# Finding the pressure that gives BaAlGeH (P3m1) a chosen lattice parameter c

The task is to find the pressure at which the lattice parameter c of BaAlGeH (P3m1) reaches 4.742 Å, within 0.020 Å. We answer this with PBEsol calculations in CP2K 2026.2. The workflow can run calculations only at 0, 2, 4 and 8 GPa.

The search begins with a run at 2 GPa, which gives 5.058 Å. So far the result is too high, and pressure usually shortens the lattice parameters. The search therefore moves to 8 GPa, on the side that corrects this, and obtains 4.749 Å. The result is within the tolerance, which ends the search.